## Identifying a crystal among crystals that contain aluminium with a required density

Among 12 crystals that contain aluminium, a crystal with a density of 3.76 g/cm³, within 0.07 g/cm³, is sought. The candidates are calculated individually with LDA in GPAW.

The candidates and their mean atomic mass, which is already known, are given below.

| candidate | structure | mean atomic mass (u) |
|---|---|---|
| Al6AsP5 | Cm | 32.64 |
| Al2InAs2P | P3m1 | 58.27 |
| Al2GaPN2 | P3m1 | 30.45 |
| Al2Co | Cmmm | 37.63 |
| AlIn2B3As6 | Cm | 61.55 |
| GaAlAs2 | Pmc2_1 | 61.64 |
| AlW | Cmmm | 105.41 |
| AlIn2As3 | P3m1 | 80.23 |
| Al3Ag | P-6m2 | 47.20 |
| AlIn2SbAs2 | Imm2 | 88.04 |
| Al4SbAs3 | Amm2 | 56.81 |
| Al8Cu3Rh | C2 | 42.45 |

The selection is guided by a trend seen in earlier results for crystals that contain aluminium: those with a higher mean atomic mass tend to have a higher density.

Calculation begins with Al2InAs2P, which gives 4.19 g/cm³. Being too high, the last result points to a lower mean atomic mass. Al4SbAs3, with 56.81 u, is calculated next and gives 3.96 g/cm³. The last value being too high, Al3Ag follows, with a lower mean atomic mass of 47.20 u. It returns 4.93 g/cm³. For Al3Ag, the result departs from the target despite the trend, which indicates that factors other than mean atomic mass play a part. The search goes on. Since the value exceeds the target, the next candidate has a lower mean atomic mass. This is Al2Co (37.63 u), which yields 5.12 g/cm³. The value for Al2Co runs counter to the rule of thumb, moving away from the target. Mean atomic mass is therefore not the sole guide, and further candidates are considered. Being too high, the last result points to a lower mean atomic mass. Al2GaPN2, with 30.45 u, is calculated next and gives 3.76 g/cm³. This candidate satisfies the target within the tolerance, which completes the search after five runs.